## Which of the crystals that contain silicon has the wanted bulk modulus

Which of 10 crystals that contain silicon has a bulk modulus of 48.2 GPa, to within 6.0 GPa? I answer it with MACE-MPA-0 in MACE, one candidate after another. We already have the volume per atom for every candidate from earlier calculations. They are:

| candidate | structure | volume per atom (Å³) |
|---|---|---|
| TiSiSn2O8 | C2/m | 10.87 |
| SiSn3C4 | P-43m | 14.78 |
| Na2CdSiO4 | C222_1 | 14.80 |
| TiNb2SiC4 | P3m1 | 12.97 |
| HgSiBiN | P3m1 | 23.42 |
| Si5Ge5C2 | P3m1 | 18.04 |
| NaGaSiGeO6 | C2 | 11.47 |
| Si5Sn2C | Cm | 20.22 |
| NiRuSi2 | Pmn2_1 | 13.06 |
| NaCdSi | P4/nmm | 24.20 |

Earlier results for crystals that contain silicon show that those with a larger volume per atom mostly have a lower bulk modulus, and I use that to guide the choice.

NaGaSiGeO6 goes first, at 101.3 GPa. The value is too high. Next is Na2CdSiO4, with a larger volume per atom of 14.80 Å³, and it gives 63.9 GPa. Since the result lies above the target, I pick Si5Ge5C2, whose volume per atom is larger at 18.04 Å³. It gives 86.0 GPa. The value for Si5Ge5C2 moves away from the target, which shows that the volume per atom is not the whole story. Since the result lies above the target, I pick Si5Sn2C, whose volume per atom is larger at 20.22 Å³. It gives 66.1 GPa. A linear estimate places the target at a volume per atom near 22.18 Å³. Among the remaining crystals, HgSiBiN with 23.42 Å³ is closest. It gives 50.4 GPa. This lies within the tolerance, so the search ends with this crystal after five runs.